## Finding the share of S replaced by Se that gives WS2 (single layer) a set band gap

Task: find the share of S replaced by Se at which the band gap of WS2 (single layer) reaches 2.27 eV within 0.02 eV, using HSE06 calculations in VASP. Each structure was first relaxed with r2SCAN. Only the settings 0, 16.7, 66.7, 83.3 and 100 % are available for runs.

The first run, at 83.3 %, gives 2.06 eV.

This is too low. To find the direction, a second run at 100 % gives 2.00 eV.

The last two runs, joined by a straight line, point to about 25 %. At 16.7 %, the closest available, the result is 2.26 eV.

This matches 2.27 eV within the tolerance. The search ends after three runs.